AuW (CsCl type): thickness of a film with (110) faces required for a target mean nearest-neighbour distance

For AuW (CsCl type), the thickness of a film with (110) faces giving a mean nearest-neighbour distance of 2.749 Å within 0.001 Å is sought by calculation (r2SCAN, VASP). Settings that can be run are limited to 4.5, 9, 13.6 and 18.1 Å.

The first calculation, at 9 Å, yields 2.735 Å. Too low. One run does not show which way to go, so a second run at 18.1 Å: 2.749 Å. That meets the target 2.749 Å within tolerance. Search stopped after two runs.